For ZnCd3Se3S (Pm), I determine with PBE calculations in VASP 6.6.1 the biaxial strain in the (001) plane at which the mean nearest-neighbour distance comes to 2.546 Å within 0.001 Å. Only the settings 0, +0.8, +1.6 and +2.4 % could be computed, so the answer has to be chosen from among them.

The initial run at 0 % gives a value of 2.534 Å.

At this point my result was too low. It is known that stretching a crystal usually moves its atoms apart, so the next setting I chose was +1.6 %, and it yielded 2.546 Å.

This matches the target of 2.546 Å within the tolerance, so I stopped the search after two runs.